Target: a band gap of 1.45 eV, within 0.01 eV, for ZrHf2Se2S4 (single layer). Setting varied: strain along a shortest lattice vector under uniaxial stress. Method: r2SCAN in GPAW 26.7.0. Calculations are available only at 0, +0.8, +1.6 and +3.2 %.

The first run, at 0 %, gives 1.28 eV.
Starting from an end of the range gave a value that was too low. All remaining settings lie on one side, and +0.8 % is next. The result is 1.35 eV.
A straight line through the two latest results meets the target near +1.94 %, so the next run uses +1.6 % and gives 1.41 eV.
The step helped but did not reach the target. A run further on, at +3.2 %, yields 1.45 eV.
This is within the tolerance, so the search ends.

Each run mentioned above appears in the table below, earliest first.

```
strain (%)	band gap (eV)
0	1.28
0.8	1.35
1.6	1.41
3.2	1.45
```